To find the biaxial strain in the (11-20) plane at which the band gap of Cs4PbCl6 (R-3c) comes to 4.17 eV within 0.01 eV, we ran PBE calculations in GPAW. The possible settings were -2.4, -1.6, -0.8 and 0 %, and runs were restricted to these.

The search began at 0 %. The result was 4.24 eV.

After the first run at the end of the range gave too high a value, the only settings left were on one side of it. We ran −1.6 % next. The result was 4.17 eV. This was within the tolerance, so the search ended after two runs.